This section determines the biaxial strain in the (0001) plane for which the mean nearest-neighbour distance of GaInSe2 (R3m) is 2.605 Å within 0.001 Å. All runs use PET-OMat-S+D3(BJ) in UPET 0.3.1. Runs are available at 0, +1, +2 and +3 % and at no intermediate or further settings.

The first calculation is done at 0 % and gives 2.577 Å. Because stretching a crystal usually moves its atoms apart, a value that is too low indicates which side to search. The next setting was +2 %, and the result was 2.595 Å. From the last two runs, a linear estimate gives roughly +3.1 %. The next run is therefore at +3 %, the nearest possible setting, and gives 2.605 Å. This is within the tolerance, so the search ends after three runs.